The question is which of 9 crystals of space group Cmmm has a volume per atom of 9.13 Å³, within 0.60 Å³. It is answered by calculating the volume per atom of the candidates one by one, with AM05 in SIESTA.

The table below gives the known mean atomic mass of all candidates.

| candidate | mean atomic mass (u) |
|---|---|
| TaBiS4 | 86 |
| YTaO4 | 56 |
| AlIn3Pd2 | 97 |
| TaBiO4 | 76 |
| TaBiSe4 | 118 |
| Zr2InCuAu | 112 |
| TiTa2Co9 | 78 |
| Ti4CN3 | 31 |
| FeNi2 | 58 |

In earlier results for crystals of space group Cmmm, crystals with a higher mean atomic mass mostly showed a larger volume per atom. Candidates are therefore picked with this trend in mind.

The search is started with TaBiSe4. Its volume per atom comes out as 28.17 Å³. A lower mean atomic mass should bring the value down, so Ti4CN3 is chosen, with 31 u. Its result is 9.49 Å³. This crystal is therefore the one that was looked for, and the search is complete.